Which of these 16 crystals that contain lithium reaches an elastic constant C11 of 121 GPa, within 9 GPa? Candidates are calculated singly with MACE-MPA-0 in MACE.

Below, mean nearest-neighbour distance for each candidate, taken from earlier calculations.

\begin{tabular}{lrr}
\hline
candidate & structure & mean nearest-neighbour distance (Å) \\
\hline
NaLiIr2O6 & R3 & 1.9890 \\
LiInTe2 & R3m & 2.7495 \\
NaLiMn4S8 & F-43m & 2.3817 \\
Li2HgSiSe4 & I-42m & 2.4179 \\
LiLu4AlS8 & F-43m & 2.4665 \\
Na2Li2TeO & R-3m & 2.4875 \\
NaLiIn2O2 & P4/mmm & 2.2322 \\
LiAsO2 & R-3m & 2.2130 \\
LiAsO3 & R-3c & 1.7743 \\
LiGaO2 & P4\_12\_12 & 1.8861 \\
Li2GeC & P6\_3/mmc & 2.3117 \\
Li2ZrWO6 & R3 & 1.9794 \\
LiCuOs2O6 & R32 & 1.9241 \\
LiInS2 & P3m1 & 2.4327 \\
Ca2LiTl & Heusler & 3.3480 \\
Li16Nb2P8O & R-3 & 2.3567 \\
\hline
\end{tabular}

Use the trend found earlier for crystals that contain lithium: a larger mean nearest-neighbour distance mostly means a lower elastic constant C11.

1. We start with NaLiIr2O6: 254 GPa.
2. The result is above the target, so we move to a larger mean nearest-neighbour distance and take LiLu4AlS8, at 2.4665 Å. Result: 86 GPa.
3. A linear estimate places the target at about 2.3670 Å in mean nearest-neighbour distance. Of the remaining crystals, Li16Nb2P8O (2.3567 Å) is nearest. Result: 89 GPa.
4. The result is below the target, so we move to a smaller mean nearest-neighbour distance and take LiAsO2, at 2.2130 Å. Result: 124 GPa.

This crystal meets the tolerance and ends the search.